This section finds the number of layers giving GaS (P6_3/mmc) an ionisation energy of 5.836 eV, within 0.030 eV, using PBE+D3(BJ) calculations in GPAW 26.7.0. The permitted settings are 1, 2, 3 and 4 layers. No other values can be requested.

The first run, at 2 layers, gives 6.000 eV. This is too high. A single run does not show which direction lowers the value, so a second run is made at 1 layer. It gives 6.316 eV. The value moved away from the target, so the search turns to 3 layers. It gives 5.853 eV. That lies within the tolerance, so no further runs are made.